# Locating the thickness of a film with (001) faces at which MgO (rock salt) attains a given electron affinity

The thickness of a film with (001) faces at which the electron affinity of MgO (rock salt) attains 1.797 eV, within 0.020 eV, was located by means of LDA calculations in VASP. Runs are available at 4.2, 6.2, 8.3 and 10.4 Å and at no other settings.

The first run was performed at 4.2 Å and gave 2.090 eV. An extreme setting was used for the first run, and its value exceeded the target. The remaining candidates therefore all lay to one side of it. Moving to 8.3 Å gave 1.792 eV. With this value inside the tolerance, the search was concluded.